The task is to bring the minimum direct gap of MoTeSe (P6_3mc) to 1.19 eV, within 0.01 eV, by changing the biaxial strain in the (0001) plane. Each run is a vdW-DF-cx calculation in SIESTA 5.4.2. The structures used here come from an earlier relaxation with rev-vdW-DF2. Only a fixed set of settings can be used. These are 0, +0.5, +1 and +1.5 %.

The first run, at 0 %, gives 1.23 eV. The first run already sat at an end of the range and came out too high. So the search can only move in one direction. We try +1 % next. It gives 1.15 eV. We draw a straight line through the last two results. It meets the target near +0.50 %. We run at +0.5 %, the closest setting, and get 1.19 eV. It is within the tolerance. So three runs were enough to reach the target.